Target: a mean nearest-neighbour distance of 1.6369 Å ± 0.0400 Å. Candidates: 12 crystals that contain silicon. Method: r2SCAN+D3(BJ), GPAW, one candidate per run.

The candidates with their known mean atomic mass are as follows.

| candidate | structure | mean atomic mass (u) |
|---|---|---|
| Si3GeC4 | P-43m | 26 |
| SiAs2C | Pmn2_1 | 47 |
| BaAlSi | P-6m2 | 64 |
| SiTe2 | Ibam | 94 |
| SiS2 | I-42d | 31 |
| SiCN2 | Pmn2_1 | 17 |
| SiSe2 | Pa-3 | 62 |
| SiC | Cmmm | 20 |
| SiI4 | P-43m | 107 |
| SiC | P6_3/mmc | 20 |
| SiGe2C | P-6m2 | 46 |
| SrGaSiH | P3m1 | 47 |

Within crystals that contain silicon, the mean atomic mass and the mean nearest-neighbour distance have so far tended to rise together, those with a higher mean atomic mass mostly having a larger mean nearest-neighbour distance. This informs the selection.

The search starts with SiAs2C, which gives 1.9754 Å. This is too high, so a crystal with a lower mean atomic mass is taken next: SiC (Cmmm), with 20 u. It gives 1.6208 Å. The result matches the target of 1.6369 Å, so this crystal is the one looked for, found after two runs.